This section searches for the biaxial strain in the (001) plane that gives Si3GeO8 (C2/m) a maximum zone-centre phonon frequency without LO shift of 1058 cm⁻¹, with a tolerance of 2 cm⁻¹. All runs use rigid-ion Morse, as implemented in LAMMPS 22 Jul 2025. Calculations are available only at -2.4, -1.6, -0.8 and 0 %.

The search begins at 0 %, with a result of 1021 cm⁻¹. The value from the first run, at the end of the range, is too low. The search therefore continues on the one remaining side with -0.8 %, which yields 1033 cm⁻¹. From a linear estimate through the last two points, the target lies at about -2.47 %. The run at the nearest available setting, -2.4 %, gives 1058 cm⁻¹. This meets the target of 1058 cm⁻¹ within the tolerance, and no further runs are needed.